The volume per atom of Sn4TeSe2S5 (Cm) should come to 25.228 Å³, within 0.050 Å³. The question is which biaxial strain in the (001) plane achieves this. Runs with LDA in SIESTA 5.4.2 are used to find out. Settings are fixed in advance. They are 0, +0.75, +1.5 and +2.25 %, and runs are possible at these only.

At +0.75 %, the first calculation gives 25.064 Å³. The value so far is too low. It is known that stretching a crystal usually gives it more volume. The next setting is therefore +1.5 %. It gives 25.332 Å³. No available setting reaches 25.228 Å³ within the tolerance. The target lies between the results of +0.75 % and +1.5 %, which are neighbours. Of these, +1.5 % is closer, at 25.332 Å³. The line joining the two results meets the target at about +1.21 %.